To find the strain along [110] under uniaxial stress that gives SrC2 (I4/mmm) a transverse strain of -0.227 % (within 0.040 %), we ran a series of PBEsol calculations in SIESTA 5.4.2. For this question, the choice is limited to -3, -1.5, +1.5 and +3 %, since those are the only settings at which runs are possible.

Starting at -1.5 %, we obtain 0.228 %.

At this point the result is too high. It is known that a crystal that is stretched in one direction usually shrinks across it. Following that, the next run uses +1.5 %, and the value there is -0.217 %.

That meets the target within the tolerance, which ends the search after two runs.